## Searching crystals of three elements for a wanted maximum zone-centre phonon frequency without LO shift

Which of 13 crystals of three elements has a maximum zone-centre phonon frequency without LO shift of 390.56 cm⁻¹, within 30.00 cm⁻¹? We calculate the maximum zone-centre phonon frequency without LO shift with MACE-MPA-0 in MACE 0.3.16, one candidate at a time. Earlier calculations give the volume per atom of each candidate, as the following table lists.

```
candidate  structure  volume per atom (Å³)
Al7CoW4         Imm2                14.580
CdPbSe2       I4/mcm                26.212
InB3O6            C2                12.476
SrGaSn      P6_3/mmc                28.444
PtOsO4          Cmmm                11.166
AlGa4P5          I-4                20.871
AlFeO3           R32                 9.690
YAs3O8            Cm                11.547
Mn4CdO8         C2/m                13.235
GaBAs2           R3m                18.805
NbNi2Si2      I4/mmm                12.869
NaReO4      I4_1/amd                17.532
Si5SnC6           R3                11.427
```

Earlier results for crystals of three elements guide the search. In these crystals, the maximum zone-centre phonon frequency without LO shift is mostly lower when the volume per atom is larger.

The search starts with Si5SnC6, whose maximum zone-centre phonon frequency without LO shift comes out as 801.14 cm⁻¹.

Too high, so we pick a crystal with a larger volume per atom, namely GaBAs2 at 18.805 Å³. It yields 383.00 cm⁻¹.

GaBAs2 reaches 383.00 cm⁻¹, close enough to 390.56 cm⁻¹, and so ends the search after two runs.